The target is a mean nearest-neighbour distance of 2.50 Å, with a tolerance of 0.03 Å. The candidates are 12 crystals of four elements. The mean nearest-neighbour distance comes from PBEsol calculations in GPAW 26.7.0, one crystal at a time. For all candidates, the mean atomic mass is known in advance. It is listed here.

| candidate | mean atomic mass (u) |
|---|---|
| ZnCrFeCo (F-43m) | 58 |
| ZrHfV2O8 (P422) | 42 |
| Al6AsP2N3 (P31m) | 28 |
| Hf2TiNiSi8 (Pm) | 57 |
| TiCu2SnO6 (R3) | 39 |
| Mg2Zn3HgS6 (P3m1) | 53 |
| MnPb4Te3S2 (C2/m) | 133 |
| SrZrCo2O6 (P4/mmm) | 39 |
| HfTi2VSi8 (Pm) | 46 |
| Hf2TiVO8 (Imm2) | 49 |
| GaInBiAs (Pmm2) | 117 |
| ZrTi2Pb3O9 (P4/mmm) | 64 |

For crystals of four elements, the mean atomic mass and the mean nearest-neighbour distance mostly rise together. Earlier results show this. The choice of the next candidate follows it.

Starting with Al6AsP2N3 gives 2.04 Å. Below the target. The search turns to ZnCrFeCo, whose mean atomic mass is 58 u, a higher value. Its result is 2.50 Å. The search ends with this crystal, after two runs. Its result is within the tolerance.